The task is to find the pressure that brings the lattice parameter a of NiCuRu (Imm2) to 2.521 Å within 0.001 Å. I use r2SCAN in VASP for each run. The settings available to me are 0, 2.5, 5, 7.5 and 10 GPa, and nothing in between.

My first calculation is at 0 GPa, and the result is 2.529 Å.

With the value too high, I use the fact that pressure usually shortens the lattice parameters and pick 5 GPa next. This gives 2.514 Å.

A linear estimate from the last two runs puts the target at about 2.7 GPa. I use the nearest setting, 2.5 GPa, and obtain 2.521 Å.

That is close enough to the target of 2.521 Å, and I stop.